# Selection among films that contain gallium by electron affinity

The task is to find which of 11 films that contain gallium has an electron affinity of 3.557 eV, within 0.020 eV. The electron affinity is calculated for one candidate at a time with HSE06 in VASP. Structural relaxation preceded the calculations and was carried out with PBEsol.

The band gap of each candidate is known from earlier calculations and is listed below.

| candidate | crystal structure | film | band gap (eV) |
|---|---|---|---|
| Al2GaSb3(010) | Imm2 | 19.6 Å | 1.23 |
| Ga3Sb2As(100) | I-4m2 | 4.2 Å | 1.46 |
| GaInAs2(11-20) | P3m1 | 8.3 Å | 1.93 |
| Ga2InSb3(100) | Imm2 | 8.8 Å | 1.25 |
| Al2GaSbAs2(11-20) | P3m1 | 4.1 Å | 2.32 |
| Ga3SbAs2(11-20) | P3m1 | 4.1 Å | 1.99 |
| VGaC2(11-20) | P6_3mc | 8.2 Å | 1.09 |
| LiGaO2(001) | I4_1/amd | 8.5 Å | 3.16 |
| Ga4InAs5(100) | I-4 | 9.1 Å | 1.35 |
| Ga5Sb3AsN(100) | – | 8 Å, N at the surface | 1.38 |
| GaTlAsP(11-20) | R3m | 6.2 Å | 0.95 |

Earlier results for films that contain gallium show that those with a larger band gap mostly have a smaller electron affinity. This guides the choice of candidates.

The first calculation, for GaTlAsP(11-20), gives 4.397 eV. The result is too high. The next candidate therefore has a larger band gap: LiGaO2(001), at 3.16 eV, which gives 3.571 eV. The value is within the tolerance of the target, so this is the crystal that was looked for, and two runs were needed.